### Choosing the share of Ga replaced by Sc for a target formation energy in AlGa3O6 (R3)

We want to know at what share of Ga replaced by Sc the formation energy of AlGa3O6 (R3) comes to -3.25 eV/atom, give or take 0.08 eV/atom. To find out, we run PBEsol in VASP 6.6.1. The settings we are able to run are 0, 33.3, 66.7 and 100 %, and no others.

Our starting point is 66.7 %, with a result of -3.06 eV/atom.

Too high so far. To see which way the value moves, we try 33.3 % and get -2.64 eV/atom.

The result moved the wrong way, so we turn around and run at 100 %. This gives -3.47 eV/atom.

Between 66.7 % and 100 % there is no further setting to try, and neither of them lands within the tolerance of the target. Of the two, 66.7 % comes closest with -3.06 eV/atom. If we draw a straight line between the results, -3.25 eV/atom is reached at about 82 %.